For AlPt (P2_13), the mean nearest-neighbour distance depends on thickness of a film with (001) faces. The aim is a value of 2.525 Å, within 0.002 Å. The calculations are done with PBEsol in Quantum ESPRESSO. The settings at which a calculation may be performed are restricted to 4.9, 7.3, 9.7 and 12.2 Å.

The search begins at 9.7 Å. There the value is 2.537 Å.

Too high so far. One point cannot show the trend. The next run is at 7.3 Å, and it gives 2.524 Å.

This is within the tolerance. The search ends here.